We want to find the share of As replaced by Sb at which AlAs (rock salt) has a volume per atom of 18.1 Å³, give or take 0.3 Å³. To get there we run r2SCAN calculations in the unnamed code. Keep in mind that runs are possible only at 0, 25, 50, 75 and 100 %, and at no other setting.

First we try 100 %. The result is 23.5 Å³. Starting at the edge of the available settings gave a value above what we want. Nothing lies past that edge, so the search can only continue inward, with 75 %. That run gives 22.2 Å³. The last step helped but didn't go far enough. At 50 %, further along, we get 21.0 Å³. Closer, but not there yet. Going further, to 25 %, gives 19.6 Å³. We keep going in the same direction, to 0 %, since the last step didn't reach the target. The result is 18.2 Å³. That is within the tolerance of the target, so the search ends here.

The table below lists every run from this section, in the order we ran them.

```
share replaced (%)  volume per atom (Å³)
100                                 23.5
75                                  22.2
50                                  21.0
25                                  19.6
0                                   18.2
```